Surface energy of GeO2 (P3_121) as a function of thickness of a film with (0001) faces

Target: a surface energy of 1.606 J/m² ± 0.060 J/m² for GeO2 (P3_121). Parameter varied: thickness of a film with (0001) faces. Method: PBE, GPAW. The available settings are limited to 5.8, 7.7, 9.6 and 11.6 Å, and each run uses one of these.

Run 1, at 9.6 Å, gives 0.501 J/m².

The result lies below the target. A single run cannot indicate the direction of change, so a second is made at 7.7 Å, returning 0.779 J/m².

The step went in the right direction but not far enough, so the next run is at 5.8 Å, further on. It gives 1.583 J/m².

With this result inside the tolerance, the search is concluded.